# Search over pressure for a set mean nearest-neighbour distance in Mg2Ge (antifluorite)

This entry looks for the pressure at which Mg2Ge (antifluorite) has a mean nearest-neighbour distance of 2.75 Å, within 0.01 Å. The runs use PBEsol in VASP 6.6.1. Only 0, 1.5, 3 and 4.5 GPa can be used as settings.

At 3 GPa, the first result is 2.71 Å.

The last result was too low. The choice of the next setting follows from the fact that pressure usually brings the atoms closer together. That setting is 0 GPa. It yields 2.75 Å.

The search ends here, after two runs. The result is within the tolerance.